At which strain along [11-20] under uniaxial stress does CoNiSi4 (R-3m) have a volume per atom of 13.14 Å³? A deviation of up to 0.01 Å³ is accepted. The search uses MACE-MPA-0 calculations run in MACE. No runs can be made at settings other than -2, -1, 0, +1 and +2 %.

Run 1: 0 %. Result: 13.19 Å³. Status: the value is too high. Known relation: stretching a crystal usually gives it more volume. Next setting: -2 %. Result: 13.10 Å³. A straight line through the last two runs reaches the target at about -1.1 %. The nearest available setting is -1 %. It gives 13.14 Å³. This matches the target of 13.14 Å³ closely enough. The search ends.